## Among crystals of space group P-4m2, a crystal with a given volume per atom

Which of 13 crystals of space group P-4m2 has a volume per atom of 22.3 Å³, within 0.6 Å³? The volume per atom is calculated with HSE06 in the unnamed plane-wave code for one candidate at a time.

Each candidate's mean atomic mass is known beforehand and appears in the table below.

| candidate | mean atomic mass (u) |
|---|---|
| TaAl2W5 | 144.3 |
| In2Au2SnSb | 144.0 |
| Ga2SbP | 73.0 |
| ZnGaN2 | 40.8 |
| Zn2SeO | 56.4 |
| Al3AgAs2Te2 | 74.2 |
| In2Cu2SnSb | 99.5 |
| Ga3AuAs2Se2 | 89.2 |
| SiGe2Sn | 73.0 |
| ScInN2 | 46.9 |
| B2AsN | 27.6 |
| NiCuO2 | 38.6 |
| Ga3CuP2Se2 | 61.6 |

Among crystals of space group P-4m2, a higher mean atomic mass has mostly gone with a larger volume per atom in earlier results, and this guides the search.

The first candidate is B2AsN, and its volume per atom comes out as 9.4 Å³.

With the result below the target, In2Cu2SnSb is chosen for its higher mean atomic mass of 99.5 u. It gives 22.1 Å³.

The crystal thus meets the target within the tolerance, and the search ended.